## A search among crystals that contain magnesium for a target formation energy

Among 9 crystals that contain magnesium, one with a formation energy of -2.1731 eV/atom within 0.0800 eV/atom is sought. Candidates are calculated one after the other with PBE using GPAW 26.7.0. The mean nearest-neighbour distance of each candidate is known from earlier calculations and is listed in the following table.

<table>
<tr><th>candidate</th><th>structure</th><th>mean nearest-neighbour distance (Å)</th></tr>
<tr><td>CaMgF4</td><td>Cmc2_1</td><td>2.047</td></tr>
<tr><td>MgCdW2O8</td><td>P2</td><td>1.902</td></tr>
<tr><td>MgCr4S8</td><td>R3m</td><td>2.386</td></tr>
<tr><td>Mg4SiGeO8</td><td>C2/m</td><td>1.891</td></tr>
<tr><td>MgCd2Se3</td><td>I-4m2</td><td>2.638</td></tr>
<tr><td>Mg3ZnSe4</td><td>Cm</td><td>2.537</td></tr>
<tr><td>MgCdTe2</td><td>P3m1</td><td>2.829</td></tr>
<tr><td>MgNiO2</td><td>R-3m</td><td>2.112</td></tr>
<tr><td>MgZrO3</td><td>I4/mcm</td><td>2.118</td></tr>
</table>

For crystals that contain magnesium, previous results suggest that the mean nearest-neighbour distance and the formation energy tend to rise together: those with a larger mean nearest-neighbour distance mostly have a higher formation energy. This serves as a guide in the present search. The search begins with MgCdTe2, for which the calculation gives -0.6673 eV/atom. This value is too high, so a crystal with a smaller mean nearest-neighbour distance is considered next: MgCr4S8, whose mean nearest-neighbour distance is 2.386 Å. It gives -0.7392 eV/atom. The result is above the target, which points to a crystal with a smaller mean nearest-neighbour distance. For MgCdW2O8, with a mean nearest-neighbour distance of 1.902 Å, the value obtained is -2.1316 eV/atom. This crystal is therefore the one that was sought, and the search ends after three runs.